Here we have 12 crystals that contain titanium, and we want the one whose maximum zone-centre phonon frequency without LO shift is 202 cm⁻¹, within 20 cm⁻¹. We'll compute maximum zone-centre phonon frequency without LO shift candidate by candidate with MACE-MPA-0 in MACE. The table below collects the mean nearest-neighbour distance of the candidates, as found in earlier calculations.

```
candidate	mean nearest-neighbour distance (Å)
TiAl2Rh (P4/mmm)	2.742
TiCo2PdSi8 (P4/mmm)	2.345
TiWN2 (R-3m)	2.133
TiCo3Ir3Mo (P-4m2)	2.631
NaLaTi2Se6 (P4/mmm)	2.689
Ti3WSi2Ge2 (Pmmm)	2.587
TiCo2Ge (Heusler)	2.513
TiWO5 (Pmn2_1)	1.845
TiPtSn2Se8 (C2/m)	2.580
TiNbMo2 (P2/m)	2.727
Sr2TiGeO6 (Fm-3m)	2.090
Ti3W3C2N4 (P3m1)	2.121
```

Here's a helpful pattern: among crystals that contain titanium, the mean nearest-neighbour distance and the maximum zone-centre phonon frequency without LO shift tend to move in opposite directions. A larger mean nearest-neighbour distance mostly means a lower maximum zone-centre phonon frequency without LO shift.

Our first calculation is for Ti3W3C2N4, and it gives 598 cm⁻¹. The value being too high, the search turns to TiCo3Ir3Mo, which has a larger mean nearest-neighbour distance (2.631 Å). Its calculated value is 252 cm⁻¹. From a straight line through the last two results, the target sits at about 2.705 Å in mean nearest-neighbour distance. Nearest of the remaining candidates is NaLaTi2Se6 (2.689 Å), which gives 209 cm⁻¹. So this is the crystal we were looking for.